### Selecting from crystals of space group P-31m by formation energy

Which of 11 crystals of space group P-31m has a formation energy of -1.64 eV/atom, within 0.08 eV/atom? The formation energy is calculated with r2SCAN in VASP, one candidate at a time.

The mean atomic mass of each candidate is already known:

```
candidate,mean atomic mass (u)
GeSb2O6,45.8
SrBi2S6,77.5
SrBi2O6,66.8
CaRu2O6,37.6
CaTa2O6,55.3
Zr10AlIn6Sn,97.0
SrBi2Se6,108.8
PbAs2O6,50.3
FeCo8Ni3,58.6
Zr10AlGaSb6,96.6
BaMo2O6,47.2
```

Among crystals of space group P-31m, a higher mean atomic mass has mostly gone with a higher formation energy in earlier results, and the choice follows this.

The search starts with PbAs2O6, which gives -1.45 eV/atom. The result exceeds the target, so the search moves to a lower mean atomic mass: GeSb2O6 (45.8 u) yields -1.42 eV/atom. GeSb2O6 goes the wrong way despite its mean atomic mass. Other factors count too, and the search continues. Since the value is too high, the next candidate is CaRu2O6, with a lower mean atomic mass of 37.6 u. Its result is -1.60 eV/atom. This is the crystal the search was for, and no further candidate is checked.